The task is to find the pressure that brings the lattice parameter a of YSe (rock salt) to 5.7471 Å within 0.0020 Å. I use PBE in CP2K for each run. Runs are only possible at 0, 0.5, 1 and 1.5 GPa.

Starting at 0 GPa, I get 5.7693 Å. With the value too high, I use the fact that pressure usually shortens the lattice parameters and pick 0.5 GPa next. This gives 5.7575 Å.

From the last two points, a straight line gives roughly 0.94 GPa. The closest setting I can use is 1 GPa, and it gives 5.7460 Å. This satisfies the tolerance, so no further run is needed.

Here is the full list of runs, kept in the order I ran them.

```
pressure (GPa)   a (Å)
0               5.7693
0.5             5.7575
1               5.7460
```